The aim is to determine at which pressure the density of RuPbBi2O6 (Pmm2) reaches 8.9 g/cm³, within 0.1 g/cm³. This is addressed with calculations at the r2SCAN level in VASP 6.6.1. Calculations are available only at 0, 4, 8 and 12 GPa.

Starting at 0 GPa, the calculation gives 8.3 g/cm³.

The value obtained so far is too low. Since pressure raises the density, the next setting is 4 GPa, which gives 8.9 g/cm³.

The value is thus close enough to the target of 8.9 g/cm³, and the search concludes.